Using PBEsol in the unnamed code, I search for the biaxial strain in the (001) plane at which the volume per atom of LaH2 (fluorite) equals 14.40 Å³, within 0.01 Å³. For this question, I am limited to -1.5, -1, -0.5 and 0 %.

My first run is at 0 %. The result is 14.60 Å³.

My result is too high at this point. Since stretching a crystal usually gives it more volume, the next setting should be −1 %. It gives 14.47 Å³.

The linear estimate from the last two runs puts the target at about −1.54 %. The nearest setting I can use is −1.5 %, and there I get 14.41 Å³.

That meets the tolerance, and the search is complete.